At which biaxial strain in the (0001) plane does the mean nearest-neighbour distance of WMo3C4 (P6_3/mmc) reach 2.191 Å, within 0.002 Å? This is answered here by calculations with LDA in SIESTA. For this question, results exist at -2.4, -1.2, 0, +1.2 and +2.4 % only.

The search starts at 0 %, and the value there is 2.182 Å. The value so far is too low. Since stretching a crystal usually moves its atoms apart, the next setting to try is +2.4 %, which gives 2.200 Å.

From the last two runs, a linear estimate places the target at roughly +1.2 %. The next run is at +1.2 %, the closest available setting, and yields 2.191 Å. This meets the target within the tolerance, and the search stops after three runs.